For Si2GeSn (Pmm2), the share of Si replaced by Pb is sought at which the lattice parameter b comes to 4.1985 Å (within 0.0300 Å). Calculations with PBEsol in GPAW 26.7.0 were used for this. Apart from 0, 25, 50, 75 and 100 %, no settings are accessible to the runs.

The initial run was done at 50 % and yields 4.3342 Å. Because the value lies above the target and the direction is unknown after one run, a run at 0 % followed. It gives 4.0785 Å. A linear estimate from the last two runs puts the target at about 23 %. The closest setting available, 25 %, was used and gives 4.1794 Å. With this, the tolerance is satisfied and the search was stopped.